The share of Pt replaced by Pd at which Pt (fcc) reaches a target lattice parameter a

The question here is which share of Pt replaced by Pd gives Pt (fcc) a lattice parameter a of 3.956 Å, within 0.002 Å. We calculate the lattice parameter a with PBE, using SIESTA 5.4.2. The calculations are possible at 0, 25, 50, 75 and 100 % and at no other setting.

The first run, at 50 %, gives 3.945 Å. Because the result is too low and one run gives no direction, we add a run at 0 %, which yields 3.968 Å. We fit a straight line to the last two runs and find the target at roughly 26 %. Running at 25 %, the nearest available setting, gives 3.956 Å. The result falls within the tolerance, so no further run is needed.